### Reaching a target minimum direct gap for ZnGeP2 (I-42d) by varying the biaxial strain in the (110) plane

The aim here is to find the biaxial strain in the (110) plane at which ZnGeP2 (I-42d) has a minimum direct gap of 1.88 eV, to within 0.01 eV, using HSE06 in VASP 6.6.1. The calculations are limited to a fixed set of settings, namely -1.5, -1, -0.5 and 0 %.

The first run, at 0 %, gives 2.09 eV. Next came -0.5 %, which gave 2.04 eV. It was chosen because the first run, made at the outermost setting, had produced a value that was too high, leaving only the settings on one side. The step helped, though not enough. Continuing to -1 % gives 1.96 eV. A straight line through the last two runs reaches the target at about -1.50 %. The nearest available setting is -1.5 %, which gives 1.88 eV. Since this lies within the tolerance, no further runs are needed.